The aim is to find which of 10 crystals of three elements has an effective electron mass of 1.21 mₑ to within 0.03 mₑ. Candidates are taken one at a time and calculated with PBEsol in GPAW. Before these calculations, the structures were relaxed with a different method, PBE.

The candidates and their minimum direct gap, as known from earlier calculations, are these:

```
candidate,minimum direct gap (eV)
Pb2SeS (P-4m2),0.894
Ti2N2O (Cmc2_1),2.116
CsGeI3 (P4/mbm),0.587
In2SeS (Pmn2_1),1.401
SiSnC2 (P-4m2),1.958
Pb2SeS (R3m),1.115
HgSO4 (Pmn2_1),1.442
Hg2B2O5 (P-1),2.701
BaTiO3 (P4mm),2.336
HfAg4S4 (I-42m),1.432
```

To choose among the candidates, we relied on a trend seen in earlier results for crystals of three elements: a larger minimum direct gap mostly comes with a larger effective electron mass.

For CsGeI3, the first candidate, the calculated effective electron mass is 0.11 mₑ.

Since the value is too low, the next choice is Hg2B2O5, with a larger minimum direct gap of 2.701 eV. Its result is 1.21 mₑ.

This crystal is the one the search was after. Finding it took two runs in total.